## Finding the biaxial strain in the (001) plane at which SrRuO3 (Imma) reaches a target density

The task is to bring the density of SrRuO3 (Imma) to 6.697 g/cm³, within 0.020 g/cm³, by changing the biaxial strain in the (001) plane. Each run is a PBEsol calculation in Quantum ESPRESSO 7.5. We can only run the calculation at -3, -1.5, 0, +1.5 and +3 %. No other settings are available.

The first run, at +3 %, gives 6.383 g/cm³.

The last run gives a value that is too low. The next setting follows from the fact that stretching a crystal usually lowers its density. It is 0 %, and it gives 6.593 g/cm³.

A straight line through the last two runs reaches the target at about −1.5 %. The nearest available setting is −1.5 %. It gives 6.706 g/cm³.

This is close enough to 6.697 g/cm³. The search ends after three runs.